Selecting among crystals that contain scandium by band gap

To find a crystal among 13 crystals that contain scandium with a band gap of 1.33 eV to within 0.10 eV, sequential PBE calculations were carried out in VASP 6.6.1. The crystal structures had been relaxed with r2SCAN before these calculations.

The mean atomic mass, already known for every candidate, is listed in the following table.

| candidate | mean atomic mass (u) |
|---|---|
| Sc2AsPO8 (I-4m2) | 27.0 |
| YScO3 (Imma) | 36.4 |
| ScAlIn2N4 (Cm) | 44.7 |
| YScO3 (I4/mcm) | 36.4 |
| ScAlN2 (P-6m2) | 25.0 |
| ScGaInN3 (I4mm) | 45.3 |
| ScAlO3 (R3c) | 24.0 |
| Sc2Ge2B (I4/mmm) | 49.2 |
| YScInN3 (I4mm) | 48.5 |
| YSc2Ga2InN6 (Cm) | 43.1 |
| YScO3 (cubic perovskite) | 36.4 |
| YSc2Ga2N5 (Imm2) | 38.8 |
| LuScTi2O7 (C2) | 38.9 |

Previous results on crystals that contain scandium showed the mean atomic mass and the band gap mostly moving in opposite directions, those with a higher mean atomic mass having a smaller band gap. This guided the search. The first candidate was YScO3 (Imma), with a calculated band gap of 3.58 eV. This result was too high, so a crystal with a higher mean atomic mass was taken next: Sc2Ge2B, with 49.2 u, gave 0.00 eV. Drawing a straight line through the last two results gave an estimated mean atomic mass of about 44.4 u. The closest remaining candidate was ScAlIn2N4, with 44.7 u, which gave 1.31 eV. The search among crystals ended here, as this candidate matched the target within the tolerance.